Finding the biaxial strain in the (001) plane that gives Ta2Cd2O7 (Fd-3m) the wanted density

For Ta2Cd2O7 (Fd-3m), the task is to tune the biaxial strain in the (001) plane until the density is 7.74 g/cm³ to within 0.03 g/cm³. The calculations were done with CHGNet 0.3.0 in the chgnet package. For reference, the setup only allows runs at -3, -1.5, 0, +1.5 and +3 %.

First run: 0 %, giving 7.97 g/cm³. The value so far is too high. Since stretching a crystal usually lowers its density, the next setting to try is +3 %, which gave 7.74 g/cm³. Good enough, as it's inside the tolerance, and the search ends there.